To establish the pressure that gives CdSe (wurtzite) a density of 6.13 g/cm³, within 0.03 g/cm³, a series of LDA calculations is run in Quantum ESPRESSO. Calculations are available only at 0, 2, 4 and 6 GPa.

At 2 GPa, the starting point, the calculation gives 6.03 g/cm³. The value obtained so far is too low. Since pressure raises the density, the next setting is 6 GPa, which gives 6.35 g/cm³. The last two results, joined by a straight line, point to about 3.2 GPa. The nearest available setting is used, at 4 GPa, and gives 6.19 g/cm³. No available setting meets the target. The results for the adjacent settings 2 GPa and 4 GPa bracket 6.13 g/cm³, yet both fall outside the tolerance. The nearest result is that of 4 GPa, namely 6.19 g/cm³, and a straight line between the two results reaches the target at roughly 3.2 GPa.